Which of 8 crystals of the NiAs type has a maximum atomic spin moment of 1.7 μB, within 0.1 μB? We answer this by calculating the maximum atomic spin moment with PBE in Quantum ESPRESSO 7.5, one candidate after the other. We start from the volume per atom of the candidates, taken from earlier calculations and collected in the table below.

```
candidate  volume per atom (Å³)
MnPd                       15.3
CrSe                       18.9
FePd                       14.0
CoSe                       14.6
NiPd                       13.4
CoCu                       11.4
CrTe                       22.3
CrSb                       20.6
```

For crystals of the NiAs type, earlier results suggest that the maximum atomic spin moment is mostly larger when the volume per atom is larger. The choice of candidates follows this trend.

1. For the first candidate, CrSb, the calculation gives 2.9 μB.
2. Too high, so we choose a smaller volume per atom. The next candidate is MnPd (15.3 Å³), which gives 3.8 μB.
3. The result for MnPd does not follow the rule of thumb and moves away from the target. We keep in mind that the volume per atom is not the only factor and go on. Since the value is too high, we pick CoCu, whose volume per atom is smaller at 11.4 Å³. The calculation gives 1.7 μB.

Since this matches 1.7 μB within the tolerance, the search ends with this crystal.